The target for Sr2MgB2O6 (C2/m) is a mean nearest-neighbour distance of 1.671 Å, within 0.001 Å. The setting to find is the biaxial strain in the (010) plane, and MACE-MPA-0 calculations in MACE are used for it. Only a fixed set of settings can be run here: -1.5, -0.75, 0, +0.75 and +1.5 %.

We start at 0 % and get 1.675 Å. So far the result is too high. We know that stretching a crystal usually moves its atoms apart. That points to −1.5 %, which gives 1.667 Å.

Going by a straight line through the last two results, the target should be near −0.75 %. At −0.75 %, the nearest setting, we get 1.671 Å. Close enough to the target of 1.671 Å. The search ends after three runs.